For WMoS4 (Pmma), the pressure is sought at which its change in volume per atom comes to -5.7 %, within 0.2 %, by means of PBE+D3(BJ) calculations performed with the unnamed plane-wave code. Calculations are available only at 1, 2, 3 and 4 GPa, so the answer can be given only in terms of these settings.

A first calculation at 2 GPa gives a value of -3.3 %. With the value too high and only one point available, it is unclear which way the setting should move, so a further run is made at 1 GPa, where the result is -1.8 %.

A straight line through the last two runs reaches the target at about 3.6 GPa. The nearest available setting is 4 GPa, which gives -5.8 %. With this value inside the tolerance, the search is complete, having taken three runs in total.